### A screen of films that contain aluminium by electron affinity

Among 11 films that contain aluminium, one was sought with an electron affinity of 3.754 eV, within 0.040 eV. The rSCAN calculations, run in GPAW 26.7.0, took one candidate at a time. The atomic positions and cells came from an earlier relaxation with PBEsol.

Below are the candidates together with their band gap, as found in earlier calculations.

```
candidate,crystal structure,film,band gap (eV)
Al2O3(001),C2/m,10.9 Å,3.449
AlGa2As3(100),Imm2,10.1 Å,1.044
Al2GaAsP2(010),Imm2,17.6 Å,1.256
AlGa2AsP2(11-20),P3m1,3.9 Å,2.164
AlWN2(11-20),P3m1,5.9 Å,0.450
GaAlN2(11-20),R-3m,8.8 Å,0.741
LiAlO2(001),P4_12_12,9.4 Å,4.487
Al4AsP3(010),Cm,3.9 Å,2.462
GaAlP2(100),Pmn2_1,5.8 Å,1.409
AlGaO3(100),C2/m,17.5 Å,3.902
AlP(11-20),wurtzite,11.6 Å,2.136
```

The choice of candidates drew on a pattern seen earlier in films that contain aluminium: where the band gap was larger, the electron affinity was mostly smaller.

The calculation for GaAlN2(11-20), the first candidate, gave 4.184 eV.

The value was too high, pointing to a larger band gap. The next candidate, GaAlP2(100) with 1.409 eV, gave 4.586 eV.

With GaAlP2(100), the result drifted away from the target, showing that the band gap was not the whole story. The search carried on. With the result too high, the next pick was Al2O3(001), whose band gap was larger at 3.449 eV. It gave 3.530 eV.

That was too low, so the next candidate had a smaller band gap: Al4AsP3(010), with 2.462 eV. It gave 3.772 eV.

The match was close enough to 3.754 eV, and the search among the crystals ended with this one.